Which of 13 crystals that contain ruthenium has a density of 13.9 g/cm³, within 0.4 g/cm³? We calculate the density one candidate at a time with PW91 in SIESTA 5.4.2. Each candidate's mean atomic mass is given here:

```json
[
  {"candidate": "ZrRu3 (Cu3Au type)", "mean atomic mass (u)": 98.61},
  {"candidate": "NbRuO4 (Cmmm)", "mean atomic mass (u)": 43.00},
  {"candidate": "IrRu (R-3m)", "mean atomic mass (u)": 146.64},
  {"candidate": "TiRu (CsCl type)", "mean atomic mass (u)": 74.47},
  {"candidate": "AlRu (CsCl type)", "mean atomic mass (u)": 64.03},
  {"candidate": "IrRuW2O8 (Cmm2)", "mean atomic mass (u)": 65.75},
  {"candidate": "Al2NiRu (I4/mmm)", "mean atomic mass (u)": 53.43},
  {"candidate": "TiRuO3 (R3c)", "mean atomic mass (u)": 39.39},
  {"candidate": "RuSi (CsCl type)", "mean atomic mass (u)": 64.58},
  {"candidate": "IrRu2 (CdI2 type)", "mean atomic mass (u)": 131.45},
  {"candidate": "CoRuSi2 (P4/mmm)", "mean atomic mass (u)": 54.04},
  {"candidate": "TiRu (R-3m)", "mean atomic mass (u)": 74.47},
  {"candidate": "AgIrRu2 (C2/m)", "mean atomic mass (u)": 125.56}
]
```

We use a trend from earlier results for crystals that contain ruthenium: where the mean atomic mass is higher, the density is mostly higher. The first candidate is RuSi. Its density comes out as 8.4 g/cm³. Below target. AgIrRu2 has a higher mean atomic mass, 125.56 u, and gives 14.0 g/cm³. That is the crystal we were after. The search ends.